We are given 12 films that contain yttrium and wish to find one whose density of states near the Fermi level lies within 0.050 states/eV per atom of 0.294 states/eV per atom. The density of states near the Fermi level is computed for a single candidate at a time, with PBEsol in GPAW. The following table lists the mean nearest-neighbour distance of the candidates, as found in earlier calculations.

```
candidate        crystal structure                     film  mean nearest-neighbour distance (Å)
Y2CdAuPb2(110)                   –  10 Å, Cd at the surface                                 2.91
YAl2Ge2(11-20)               P-3m1                    4.2 Å                                 2.60
YGaPt(10-10)                 P-62m                   18.9 Å                                 2.72
YTiGe(100)                  P4/nmm                    6.0 Å                                 2.73
YGa3(111)               Cu3Au type                    7.3 Å                                 2.87
Cs5Rb2Y7(10-10)                  –   8 Å, Rb at the surface                                 3.49
Y2In(11-20)               P6_3/mmc                    5.3 Å                                 3.18
Y2Al3As2(001)                 C2/m                    7.0 Å                                 2.75
Y5Ru2(001)                    C2/c                   10.7 Å                                 2.70
YB12(001)                    Fm-3m                    7.5 Å                                 1.75
YGaPb(10-10)                 P-62m                   19.9 Å                                 2.85
Y3Au2(100)                  P4/mbm                    8.0 Å                                 2.91
```

Earlier results for films that contain yttrium show that those with a larger mean nearest-neighbour distance mostly have a higher density of states near the Fermi level. We use this to guide the choice.

The search opens with YTiGe(100), which gives 1.468 states/eV per atom. Since the value is too high, we choose YB12(001), with a smaller mean nearest-neighbour distance of 1.75 Å, and obtain 0.308 states/eV per atom. This is the crystal that meets the target of 0.294 states/eV per atom, and we stop after two runs.